Hunting for a particular density among crystals of four elements

We look for a crystal with a density of 8.2 g/cm³, within 0.2 g/cm³, among 12 crystals of four elements, calculating one candidate after another with HSE06 in the unnamed code. The candidates and their known values of mean atomic mass are these:

```
candidate    structure  mean atomic mass (u)
CoPd2W2Si4        P3m1                    84
CoPtSiGe        Pmn2_1                    89
Mg2CdSeS2       Cmc2_1                    51
AlNi2Cu3O6        C2/m                    36
Sr2NiCuSb2       P-6m2                    90
Sc3GaInN5         Imm2                    39
Li3AlGa2O6       P-31m                    24
Y3Sc2AlN6         C2/m                    39
AlGaCu10Hg4       Cmmm                    96
Nb4MoC2N3        P-6m2                    53
GaNi4Sn2Sb      I4/mmm                    83
ZnCu2GeTe4         I-4                    97
```

For crystals of four elements, past results indicate that the mean atomic mass and the density tend to rise together. A higher mean atomic mass therefore points to a higher density, which informs the next choice.

1. Beginning with AlNi2Cu3O6, we obtain a density of 5.8 g/cm³.
2. The last result is too low. Going to a higher mean atomic mass means Nb4MoC2N3, with 53 u, and its result is 8.3 g/cm³.

With that result, the search has found its crystal, after two runs.